For VCoSe4 (Cmmm), the pressure is sought at which the lattice parameter b equals 7.90 Å to within 0.01 Å. The calculations employ LDA and were run in GPAW. The available settings are limited to 0, 2.5, 5, 7.5 and 10 GPa, and calculations at intermediate values are not possible.

The initial run was made at 0 GPa and produced 8.00 Å.
It is established that pressure usually shortens the lattice parameters. Given that the value so far is too high, the next setting to examine is 2.5 GPa, and its result is 7.95 Å.
A linear estimate from the last two results places the target at about 5.0 GPa. The run was made at 5 GPa, the closest setting available, and yielded 7.90 Å.
The tolerance is met, and the search is accordingly closed.